Which of the crystals of space group P6_3mc has the wanted mean nearest-neighbour distance?

The question here is which of 12 crystals of space group P6_3mc reaches a mean nearest-neighbour distance of 2.3791 Å, give or take 0.0300 Å. We calculated the mean nearest-neighbour distance one candidate at a time, using PBE in the unnamed plane-wave code.

To guide the search, the table shows the known mean atomic mass of each candidate.

```
candidate  mean atomic mass (u)
YNbInC                       77
TaSiC2                       58
La7Rh3                      128
La7Co3                      115
ErNbInC                      97
La4CdS6O                     73
Si2GeC                       35
TiNbInC                      67
CdO                          64
LaNbInC                      90
La7Ir3                      155
SnC                          65
```

Earlier results for crystals of space group P6_3mc show that those with a higher mean atomic mass mostly have a larger mean nearest-neighbour distance. We used this to guide which candidate to try.

We started with La7Ir3, which gives 2.9213 Å.

This is higher than we want, so we went to ErNbInC, whose mean atomic mass of 97 u is lower. We get 2.4822 Å.

From a straight line through the last two results, the target lies at a mean atomic mass of about 83 u. The nearest candidate left is YNbInC, with 77 u, giving 2.4916 Å.

This goes against the rule of thumb: YNbInC takes us further from the target. Clearly the mean atomic mass does not decide everything, so we continued. To bring the value down, a crystal with a lower mean atomic mass is needed. SnC, with 65 u, gives 2.2013 Å.

A straight line through the last two results puts the target at a mean atomic mass of about 72 u. Of the candidates left, La4CdS6O comes nearest (73 u), and it gives 2.5955 Å.

Drawing a straight line through the two latest results, we expect the target near a mean atomic mass of 69 u. The closest remaining candidate is TiNbInC at 67 u, which gives 2.3693 Å.

Since this is within the tolerance of the target, we can stop here.